# Tuning the in-plane stress of Ge2SiN4 (I-42d) by biaxial strain in the (001) plane

Goal: an in-plane stress of -5.24 GPa for Ge2SiN4 (I-42d), within 0.60 GPa, by choice of biaxial strain in the (001) plane. The runs are done with PBEsol in VASP 6.6.1. Only the settings -2, -1, +1 and +2 % are available for runs.

At -1 %, the first calculation yields -2.75 GPa. So far the result is too high. We know that more stretching needs more tensile stress. This points to -2 % as the next setting, which gives -5.41 GPa. This meets the target of -5.24 GPa within the tolerance, and the search stops. The exact value -5.24 GPa would lie at about -1.94 %, interpolating between the runs.